I searched 15 crystals of space group Cm for a Young's modulus of 46 GPa, with a tolerance of 8 GPa, calculating one candidate at a time with PET-OMAD-S+D3(BJ) in UPET 0.3.1. The table below lists the formation energy of every candidate, as known from earlier calculations.

```
candidate	formation energy (eV/atom)
AlGa3InN5	-0.427
YBi2SbS6	-0.897
YSc5GaN7	-1.870
Ga5SbAs4	-0.216
YAl2In2N5	-0.902
Mo4TeSe4S3	-0.778
W5Se4S6	-0.838
Al5GaAs2P4	-0.433
Al5GaSb2P4	-0.293
Ga4In2AsP5	-0.253
AlInBN3	-0.747
Al2GaIn3Sb6	0.000
ZnCd3Se4	-0.497
ScGa2In3As6	-0.244
Mg2ZnSi3N6	-0.939
```

In earlier results for crystals of space group Cm, the ones with a higher formation energy mostly had a lower Young's modulus, which is what I used here. I started with W5Se4S6, which gives 122 GPa. Since the value is too high, the next choice is Al5GaAs2P4, whose formation energy is higher at −0.433 eV/atom. The result is 101 GPa. This is too high, so a crystal with a higher formation energy is next: ScGa2In3As6, with −0.244 eV/atom. It gives 52 GPa. So this crystal is the answer, after three runs.